The aim is to find, among 13 crystals that contain cadmium, a crystal whose band gap is 0.653 eV, to within 0.100 eV. Candidates are calculated one after the other using HSE06 in VASP. The crystal structures were relaxed with r2SCAN before these calculations.

Below is the mean atomic mass of each candidate, known beforehand.

| candidate | structure | mean atomic mass (u) |
|---|---|---|
| Cd4HgTe5 | Imm2 | 128.82 |
| CdGeN2 | I-42d | 53.26 |
| Cd3SiS | P3m1 | 79.47 |
| Zn3CdSe2S2 | R3m | 66.33 |
| MgCd3O4 | Cmmm | 53.19 |
| AlCd2AgSe4 | Pmm2 | 84.44 |
| Cd2SeS | C2 | 83.96 |
| Al3GaCd2Se8 | C2 | 71.95 |
| CdSiP2 | I-42d | 50.61 |
| Cd5Te4Se | I4/mmm | 115.14 |
| In2CdS4 | I-4 | 67.18 |
| Zn2CdHg3Se6 | P3m1 | 109.90 |
| ZnCd3S4 | P3m1 | 66.36 |

As a guide, earlier results show that crystals that contain cadmium with a higher mean atomic mass mostly have a smaller band gap.

The search starts with ZnCd3S4, which gives 2.329 eV. Since the result is above the target, a crystal with a higher mean atomic mass comes next. Zn2CdHg3Se6, at 109.90 u, gives 0.604 eV. That is close enough to 0.653 eV, which makes this the crystal the search was after.